At which share of Sn replaced by Ge does MgSn3O4 (Amm2) have a lattice parameter b of 7.70 Å, within 0.04 Å? To find out, we run rVV10 calculations in the unnamed plane-wave code at several settings. Here the available settings are 0, 33.3, 66.7 and 100 %, and results exist for no others.

We begin at 33.3 % and obtain 7.36 Å. Since the result is too low and a single point gives no direction, a second run at 0 % is needed. It yields 7.69 Å. With this result inside the tolerance, the search is finished.